At which pressure does the density of ZrN (rock salt) reach 7.36 g/cm³, within 0.02 g/cm³? Calculations with MACE-MPA-0 in MACE 0.3.16 answer this. Calculations are available only at the following settings: 0, 4, 8 and 16 GPa.

A first run at 0 GPa yields 7.14 g/cm³. The value so far is too low. Since pressure raises the density, the next setting should lie on the side this indicates, so we try 8 GPa. It gives 7.35 g/cm³. This lies close enough to the target, and we stop here.